This section seeks, among 9 films with (10-11) faces that contain oxygen, one whose ionisation energy is 8.7 eV within 0.1 eV. Each candidate is calculated in turn with HSE06 in the unnamed code. The table below lists the mean nearest-neighbour distance of each candidate, taken from earlier calculations.

\begin{tabular}{lrrr}
\hline
candidate & crystal structure & film & mean nearest-neighbour distance (Å) \\
\hline
CaSnO3(10-11) & R-3 & 13.6 Å & 2.068 \\
CoAs2O6(10-11) & P-31m & 12.1 Å & 1.821 \\
GeO2(10-11) & P3\_121 & 13.8 Å & 1.708 \\
ZrGe2O6(10-11) & P-31m & 12.4 Å & 1.863 \\
ZnGeO3(10-11) & R-3 & 8.2 Å & 1.811 \\
MgGeO3(10-11) & R-3 & 4.1 Å & 1.885 \\
SrTa2O6(10-11) & P-31m & 10.4 Å & 1.967 \\
TiZnO3(10-11) & R-3 & 8.4 Å & 1.849 \\
Sc6TeO12(10-11) & R-3 & 11.8 Å & 1.952 \\
\hline
\end{tabular}

Among films with (10-11) faces that contain oxygen, a larger mean nearest-neighbour distance has mostly gone with a lower ionisation energy in earlier results, and the choice of candidates follows this.

First, MgGeO3(10-11) is calculated, giving an ionisation energy of 6.4 eV. Since the value is too low, a crystal with a smaller mean nearest-neighbour distance is chosen next. This is GeO2(10-11), with 1.708 Å, and it gives 8.7 eV. Here the tolerance is met, and this crystal is the one that was looked for.